PdSe2 (Pa-3) and share of Pd replaced by Pt: a step-by-step search for a wanted mean nearest-neighbour distance

Here we search for the share of Pd replaced by Pt that brings the mean nearest-neighbour distance of PdSe2 (Pa-3) to 2.5520 Å, to within 0.0040 Å. Each trial is a calculation with MACE-MPA-0 in MACE 0.3.16. Only 0, 25, 50, 75 and 100 % are available as settings for the runs, and any answer must be chosen from among them.

To get started, we calculate at 0 % and obtain 2.4962 Å. Since the first run sat at the edge of the available settings and its value was too low, all remaining candidates lie on one side. Of these, 25 % comes next, and it gives 2.5288 Å. From a linear estimate based on the latest two runs, the target should be reached at about 43 %. We choose 50 % as the nearest setting and obtain 2.5539 Å. This is close enough to 2.5520 Å to count as a match, so no further runs are needed. In total we made three runs.